The question is at which biaxial strain in the (001) plane the maximum zone-centre phonon frequency without LO shift of GeSnO4 (P2_1/c) reaches 786 cm⁻¹, within 2 cm⁻¹. It is answered by calculations with PET-MAD-S 1.6 in UPET. At settings other than -0.8, 0, +0.8 and +1.6 %, no runs could be done.

A first run is made at 0 %. It gives 800 cm⁻¹.

The result exceeds the target, and one run alone does not show which way the setting should change. A second run at +1.6 % gives 774 cm⁻¹.

A straight line through the last two runs reaches the target at about +0.86 %. The nearest available setting is +0.8 %, which gives 787 cm⁻¹.

This result is close enough to the target of 786 cm⁻¹, so the search stops here, after three runs in total.